Finding the strain along [11-20] under uniaxial stress at which MgTl3 (P6_3/mmc) reaches a target density

Target: a density of 9.958 g/cm³ for MgTl3 (P6_3/mmc), within 0.003 g/cm³. Setting to vary: strain along [11-20] under uniaxial stress. Each value is calculated with PET-OMAD-S in UPET 0.3.1. The setting is limited to a fixed set. It can take -3, -1.5, 0, +1.5 and +3 %, and nothing in between.

Starting at 0 % gives 9.993 g/cm³. So far the value is too high. Physics helps here: stretching a crystal usually lowers its density. The next run therefore uses +3 % and gives 9.960 g/cm³. This is within the tolerance. The search ends after two runs.